In this example we had 10 crystals with the Heusler structure that contain tin and wanted to find one with a minimum optical phonon frequency of 135.32 cm⁻¹, within 3.00 cm⁻¹. We calculated the minimum optical phonon frequency with PBEsol in the unnamed code, one candidate at a time. Before starting, we collected the known mean atomic mass of each candidate in a table.

| candidate | mean atomic mass (u) |
|---|---|
| AgPd2Sn | 109.86 |
| LiIn2Sn | 88.82 |
| Ni2AgSn | 85.99 |
| CoRu2Sn | 94.95 |
| AuPd2Sn | 132.13 |
| NiPd2Sn | 97.56 |
| LiCo2Sn | 60.88 |
| MnRh2Sn | 94.87 |
| FeRu2Sn | 94.17 |
| Ni2ReSn | 105.58 |

Our choice was guided by earlier results for crystals with the Heusler structure that contain tin. In those, a higher mean atomic mass had mostly come with a lower minimum optical phonon frequency.

As the first candidate we took AuPd2Sn. The result was 118.84 cm⁻¹.

This was too low, so next we chose a crystal with a lower mean atomic mass: AgPd2Sn, whose mean atomic mass is 109.86 u. It gave 121.09 cm⁻¹.

Since the value was too low, the next candidate needed a lower mean atomic mass. We took Ni2ReSn (105.58 u), which gave 128.01 cm⁻¹.

Using a linear estimate from the last two results, we expected the target at a mean atomic mass of about 101.06 u. Among the remaining candidates, NiPd2Sn was nearest, at 97.56 u. It gave 133.54 cm⁻¹.

The value lay within the tolerance, so this crystal was the one, and the search was complete after four runs.